Control of the share of S replaced by Cl to set the lattice parameter a of HfS2 (CdI2 type)

Objective: the share of S replaced by Cl at which HfS2 (CdI2 type) has a lattice parameter a of 3.608 Å, to within 0.003 Å. Method: r2SCAN+D3(BJ)-ATM as implemented in the unnamed code. Calculations are available only at the following settings: 0, 5.56, 12.5 and 25 %.

The search starts at 5.56 %, giving 3.621 Å. Too high. To determine the trend, a second run is made at 0 %, yielding 3.633 Å. The linear estimate is 11.6 %. The nearest setting, 12.5 %, is calculated next and gives 3.608 Å. As this is within tolerance of the target value, no further runs are needed.